# Screening crystals of four elements by their effective electron mass

The task is to find, among 8 crystals of four elements, a crystal with an effective electron mass of 2.26 mₑ, give or take 0.03 mₑ. Calculations with PBEsol, carried out in GPAW, are made for one candidate after another. Each candidate's band gap is available from earlier calculations, and the table that follows sets these values side by side.

```
candidate    structure  band gap (eV)
TaCu3TeSe3         R3m          1.332
Cs4SnTeS3           Cc          1.668
Ba2SrTi3O9        Cmmm          1.802
Ca6Bi3Br2Cl       P31m          1.021
K4AgAuP2            Cm          0.972
BaSrAg4O4        I-4m2          1.597
CsKPtF6          F-43m          2.769
CaHfAl2O6       P4/mmm          2.156
```

Among crystals of four elements, a larger band gap has mostly gone together with a larger effective electron mass in earlier results, and the search uses this to decide which candidate to try.

We start with Ba2SrTi3O9, for which the calculation gives 0.55 mₑ.

Since the value lies below the target, we turn to a crystal with a larger band gap, namely CsKPtF6 with 2.769 eV, and obtain 2.28 mₑ.

This crystal is therefore the one the search was looking for.